**Finding the biaxial strain in the (100) plane at which Ge6SnPb (Pm) reaches a target in-plane stress**

For Ge6SnPb (Pm), I determine with GFN1-xTB calculations in tblite 0.8.0 the biaxial strain in the (100) plane at which the in-plane stress comes to 1.90 GPa within 0.20 GPa. Calculations were feasible at -2, -1, +1 and +2 % and at no other setting.

I begin at -2 %, where I find -2.13 GPa.

At this point my result was too low. It is known that more stretching needs more tensile stress, so the next setting I chose was +1 %, and it yielded 0.92 GPa.

Drawing a straight line through the two most recent results, I place the target at about +2.0 %. The calculation at +2 %, the closest setting available, yields 1.87 GPa.

The result agrees with 1.90 GPa within the tolerance, which concluded the search. In total I made three runs.